My aim was to find the biaxial strain in the (100) plane for which the in-plane stress of W4Se5S3 (Cm) comes to −2.8 GPa with an accuracy of 0.4 GPa. I did this with PBE+D3(BJ) in VASP. The settings available to me were -1.5, -0.75, +0.75 and +1.5 %, and no others.

My first run, at +0.75 %, gave 1.9 GPa. The value so far was too high. Since more stretching needs more tensile stress, I moved to −1.5 %, which gave −4.1 GPa.

The straight line through the two most recent points meets the target at about −1.01 %, so I chose −0.75 % as the nearest possible setting. This gave −2.0 GPa. My search ended without a suitable setting. The target of −2.8 GPa falls between the results of −1.5 % and −0.75 %, and since these are neighbours, there is nothing in between to try. The closest result is −2.0 GPa, for −0.75 %. Interpolating linearly, I would expect the target at about −1.04 %.

For reference, the table gives each of these runs in the sequence I ran them.

| strain (%) | in-plane stress (GPa) |
|---|---|
| 0.75 | 1.9 |
| −1.5 | −4.1 |
| −0.75 | −2.0 |